# Adjusting biaxial strain in the (001) plane to reach a target density in Si3Ge (P-4m2)

At which biaxial strain in the (001) plane does Si3Ge (P-4m2) have a density of 3.09 g/cm³, to within 0.01 g/cm³? Calculations with PET-OMat-S in UPET are used to answer this. The available settings are -4.5, -3, -1.5 and 0 %, and runs at settings in between are not possible.

The first run, at -1.5 %, gives 3.14 g/cm³.

So far the result is too high. It is known that stretching a crystal usually lowers its density. Following this, the search moves to 0 % and obtains 3.08 g/cm³.

Being within the tolerance, this result concludes the search.

Exactly 3.09 g/cm³ would correspond to about -0.25 %, interpolated between the runs.